On the biaxial strain in the (010) plane required for a chosen Fermi velocity in Fe2NiPt (Pmm2)

At which biaxial strain in the (010) plane does the Fermi velocity of Fe2NiPt (Pmm2) come to 2.92 ×10⁵ m/s, within 0.01 ×10⁵ m/s? This question is addressed by LDA calculations performed with SIESTA. Runs are available exclusively at -1.5, -1, -0.5 and 0 %, and no intermediate settings were examined.

At 0 %, the first run returns 2.85 ×10⁵ m/s. With the extreme setting yielding an insufficient value in the first run, the remaining candidates all lie on a single side. The subsequent calculation at -1 % returns 2.92 ×10⁵ m/s. As this matches 2.92 ×10⁵ m/s within the tolerance, the procedure is complete after two runs.